# On the strain along [001] under uniaxial stress required for a chosen density in YScAlInN4 (Cm)

The aim is to find the strain along [001] under uniaxial stress at which YScAlInN4 (Cm) has a density of 5.64 g/cm³, to within 0.01 g/cm³. Each run uses PBE in VASP. No setting other than -2.4, -1.2, 0, +1.2 and +2.4 % is available for a run.

Starting at +1.2 %, the calculation returns 5.56 g/cm³. It is established that stretching a crystal usually lowers its density. With the value so far too low, the search continues at -1.2 %. The result is 5.64 g/cm³. This is within the tolerance, and the search ends.